# Finding the biaxial strain in the (0001) plane that gives AlAg (WC type) its wanted Fermi velocity

The task: find the biaxial strain in the (0001) plane that gives AlAg (WC type) a Fermi velocity of 9.81 ×10⁵ m/s, within 0.03 ×10⁵ m/s. We use SCAN in VASP 6.6.1. Only the settings -1.6, -0.8, 0, +0.8 and +1.6 % are available for a run, and the search stays within them.

Starting at 0 %, we find 9.95 ×10⁵ m/s. This is too high, and a single run does not show which way to go. A second run at −0.8 % gives 10.11 ×10⁵ m/s.

A linear estimate gives about +0.70 %. Since +0.8 % is the nearest available setting, we run it and get 9.79 ×10⁵ m/s. That is close enough to the target of 9.81 ×10⁵ m/s, and the search ends here.